The question addressed here is which pressure gives CoSe (NiAs type) a Fermi velocity of 3.30 ×10⁵ m/s, to within 0.01 ×10⁵ m/s. Runs are carried out with PBEsol in VASP. The available runs are restricted to 0, 2, 4 and 8 GPa.

The first run, at 0 GPa, gives 3.24 ×10⁵ m/s. Next is 4 GPa, which gives 3.31 ×10⁵ m/s. It was chosen because the first run, at an extreme of the range, gave a value below the target, so only one side of the range was left to search. The target is reached to within tolerance, and the search ends.